I look for a formation energy of -0.87 eV/atom, within 0.03 eV/atom, among 8 crystals of space group P6_3/mmc that contain nitrogen. Each candidate is calculated separately with PBE in SIESTA. The volume per atom of every candidate is already known from earlier calculations. I list them here.

| candidate | volume per atom (Å³) |
|---|---|
| VMo2N3 | 9.68 |
| WN | 10.33 |
| CrWN2 | 9.36 |
| RuMoN2 | 10.10 |
| HfMo2N3 | 10.75 |
| LuN | 15.96 |
| ZrMoN2 | 11.15 |
| WMo2N3 | 10.18 |

Among crystals of space group P6_3/mmc that contain nitrogen, a larger volume per atom has mostly gone with a lower formation energy in earlier results. This guides my choice.

1. Starting with RuMoN2: -0.13 eV/atom.
2. That is above the target. Next is ZrMoN2, with a larger volume per atom of 11.15 Å³. Result: -1.10 eV/atom.
3. Linear estimate: the target lies near a volume per atom of 10.90 Å³. The closest remaining candidate is HfMo2N3 (10.75 Å³), which gives -0.87 eV/atom.

Done: HfMo2N3, with -0.87 eV/atom.